Finding a crystal with the required effective electron mass among crystals of three elements

Task: among 9 crystals of three elements, identify one whose effective electron mass is 0.29 mₑ to within 0.01 mₑ. The effective electron mass is obtained with LDA calculations in ABINIT, one crystal at a time. The geometries used here come from relaxations with r2SCAN. Earlier calculations give the minimum direct gap of each candidate, listed below.

| candidate | minimum direct gap (eV) |
|---|---|
| YIn5N6 (P-3m1) | 0.4 |
| ZrSiC2 (R3m) | 1.0 |
| CsGeBr3 (cubic perovskite) | 0.5 |
| Si2GeC (I-42d) | 0.5 |
| ScInN2 (P4/mmm) | 0.7 |
| HfGeO4 (P-4m2) | 1.2 |
| Cs4HgP2 (R-3m) | 0.9 |
| YGa5N6 (P-3m1) | 0.7 |
| CsGeI3 (cubic perovskite) | 0.5 |

Earlier results suggest that, for crystals of three elements, a larger minimum direct gap usually comes with a larger effective electron mass, so we choose accordingly.

1. Starting with YIn5N6, the calculated effective electron mass is 0.09 mₑ.
2. The result is too low, so a crystal with a larger minimum direct gap comes next: Cs4HgP2, with a minimum direct gap of 0.9 eV. It gives 0.29 mₑ.

This crystal therefore meets the requirement, which ends the search.